We look for a crystal with a bulk modulus of 396 GPa, allowing 7 GPa, among 9 crystals that contain carbon. One candidate at a time is calculated with PBEsol in the unnamed code.

The table below lists the shortest interatomic distance of each candidate, taken from earlier calculations.

\begin{tabular}{lrr}
\hline
candidate & structure & shortest distance (Å) \\
\hline
W2C & P-3m1 & 2.10 \\
Ti2GeC & P6\_3/mmc & 2.10 \\
Nb2GaC & P6\_3/mmc & 2.17 \\
W2C & Pnnm & 2.10 \\
Hf2SnC & P6\_3/mmc & 2.26 \\
TaC & rock salt & 2.22 \\
BC5 & I-4m2 & 1.52 \\
Nb2AlC & P6\_3/mmc & 2.17 \\
Nb2InC & P6\_3/mmc & 2.17 \\
\hline
\end{tabular}

Within crystals that contain carbon, the bulk modulus has mostly been lower where the shortest interatomic distance is larger, according to earlier results. This rule, limited to crystals that contain carbon, steers the choice of candidates.

We begin with Nb2InC. Its bulk modulus comes out as 174 GPa. Since the result lies below the target, we turn to a crystal with a smaller shortest interatomic distance. This is BC5, at 1.52 Å, and it gives 392 GPa. This crystal meets the target of 396 GPa, and the search stops after two runs.